## Which of the films with (110) faces that contain oxygen reaches the wanted ionisation energy

The search covers 15 films with (110) faces that contain oxygen and looks for an ionisation energy of 8.4 eV, allowing 0.2 eV. Candidates are calculated singly with r2SCAN, using the unnamed code.

Earlier calculations already provide the mean nearest-neighbour distance for every candidate, and these values are collected in the following table.

| candidate | crystal structure | film | mean nearest-neighbour distance (Å) |
|---|---|---|---|
| GeO2(110) | rutile | 6.3 Å | 1.81 |
| NbVO4(110) | I4_1md | 7.0 Å | 1.90 |
| Ba2Sn3O8(110) | C2/m | 17.1 Å | 2.13 |
| Th5Si5Se4O16(110) | – | 13 Å, Se at the surface | 1.85 |
| Sr2SnO4(110) | Cmce | 7.8 Å | 2.11 |
| Ba2FeBiO6(110) | Fm-3m | 8.7 Å | 2.09 |
| CaZn2CdO4(110) | – | 9 Å, Ca at the surface | 2.15 |
| TaBO4(110) | I4_1/amd | 13.2 Å | 1.57 |
| TaCrO4(110) | I4_1md | 4.6 Å | 1.87 |
| Ba3ZnN2O(110) | P4/mmm | 8.6 Å | 2.27 |
| AlWO4(110) | C2/m | 14.5 Å | 1.87 |
| SiO2(110) | C222_1 | 13.0 Å | 1.58 |
| TiO2(110) | rutile | 9.7 Å | 1.88 |
| MgZn2O3(110) | Cmc2_1 | 9.7 Å | 1.91 |
| NiMoO4(110) | Cmcm | 9.4 Å | 1.79 |

Earlier results for films with (110) faces that contain oxygen indicate that a larger mean nearest-neighbour distance mostly goes with a lower ionisation energy, and the workflow uses this to choose among the candidates.

Beginning with Ba2Sn3O8(110), the workflow obtains an ionisation energy of 5.1 eV. Since the result lies below the target, a crystal with a smaller mean nearest-neighbour distance is taken next: NiMoO4(110), at 1.79 Å, which gives 5.3 eV. The result falls short of the target, so the search moves to TaBO4(110), whose mean nearest-neighbour distance of 1.57 Å is smaller. It gives 8.4 eV. The result matches the target of 8.4 eV within the tolerance, so the search stops with this crystal.